The search looks for the biaxial strain in the (0001) plane that brings the band gap of NaLiS2 (P3m1) to 2.17 eV within 0.01 eV, using TASK calculations in GPAW. The structures were relaxed beforehand with PBEsol. Each run must use one of the following settings: 0, +0.5, +1 and +1.5 %.

The first run, at 0 %, gives 2.10 eV.

The first run was made at an end of the range, and its value falls short of the target. This leaves settings on one side only, and +1 %, run next, gives 2.17 eV.

The run at +1 % gives 2.17 eV, which meets the target of 2.17 eV. The search took two runs.